Here's the question. We have 10 sheets that contain gallium. Which one has a minimum direct gap of 1.77 eV, within 0.05 eV? We calculate the minimum direct gap with PBE+D3(BJ) in Quantum ESPRESSO, one candidate at a time. Each candidate has a known mean nearest-neighbour distance from earlier calculations. They are listed below.

```
candidate                           form  mean nearest-neighbour distance (Å)
GaTlSeS                     single layer                                2.543
Ga2TeSe                     single layer                                2.513
GaIn3S4                     single layer                                2.460
GaSbTeSe2                   single layer                                2.763
Ga2SeS               parallel, S over Ga                                2.407
GaInO2                      single layer                                2.039
GaInS2               parallel, S over In                                2.446
Ga4N3Cl3                    single layer                                1.970
GaInSeS    turned 180°, Se over a hollow                                2.513
GaInSe2             parallel, Se over Ga                                2.574
```

Here is a useful trend. Among sheets that contain gallium, when the mean nearest-neighbour distance is larger, the minimum direct gap is mostly smaller. Earlier results show this. We follow it.

We start with GaInSe2. Its minimum direct gap comes out at 1.08 eV. That's below the target. We go for a smaller mean nearest-neighbour distance: Ga2SeS, with 2.407 Å. Result: 1.80 eV. So this is the crystal we were looking for.